# Al4Cu15 (P4/mmm): setting the density by varying the biaxial strain in the (001) plane

A density of 7.258 g/cm³, within 0.004 g/cm³, is targeted for Al4Cu15 (P4/mmm) by varying the biaxial strain in the (001) plane. All runs were made in UPET with PET-OMat-S. Calculations can be carried out at 0, +1.5, +3 and +4.5 % only.

The initial run was done at +1.5 % and yields 7.282 g/cm³. The value so far is too high. Since stretching a crystal usually lowers its density, the next run uses +4.5 %, which gives 7.243 g/cm³.

The linear estimate based on the last two points is about +3.3 %. Since +3 % is the nearest setting that can be used, it was run next and yields 7.259 g/cm³. The result is close enough to the target of 7.258 g/cm³, and three runs were needed in total.